### Finding the strain along [110] under uniaxial stress that sets the minimum direct gap of SrSnO3 (I4/mcm)

The minimum direct gap of SrSnO3 (I4/mcm) should come to 2.74 eV, give or take 0.01 eV. We vary the strain along [110] under uniaxial stress and compute the minimum direct gap with r2SCAN in VASP. The available settings are -3.6, -2.4, -1.2 and 0 %. No other settings can be run.

At 0 %, the first run gives 2.52 eV. After a first run at the end of the range that came out too low, only one direction is left. -2.4 % gives 2.67 eV.

A straight line through the last two points gives about -3.5 %. The nearest available setting is -3.6 %. It yields 2.74 eV. This lies within the tolerance of the target. The search took three runs.

The following table gives every run in sequence.

```
strain (%)  minimum direct gap (eV)
0                              2.52
-2.4                           2.67
-3.6                           2.74
```